Using CP2K with PBE, the shear modulus is calculated for candidates from 11 crystals of space group P-43m, one at a time, until one reaches 101 GPa within 4 GPa. Earlier calculations give the following values of formation energy for the candidates.

| candidate | formation energy (eV/atom) |
|---|---|
| SiSn3C4 | 0.67 |
| Li3NbTe4 | −0.75 |
| SrLi3GaTe4 | −0.75 |
| Si3Ge4Pb | 0.16 |
| SrLi3AlTe4 | −0.80 |
| Al3InP4 | −0.55 |
| Al4AsP3 | −0.62 |
| Si3Ge4Sn | 0.07 |
| SrLi3InTe4 | −0.78 |
| Rb4SnS4 | −0.94 |
| GaB3P4 | −0.23 |

For crystals of space group P-43m, previous results indicate that the shear modulus is mostly higher where the formation energy is higher, and the search makes use of this.

SrLi3InTe4 is taken first, and its shear modulus is 8 GPa. This is too low, so a crystal with a higher formation energy comes next: SiSn3C4, whose formation energy is 0.67 eV/atom. It gives 103 GPa. That matches the target of 101 GPa to within tolerance, so this crystal is the one sought, found after two runs.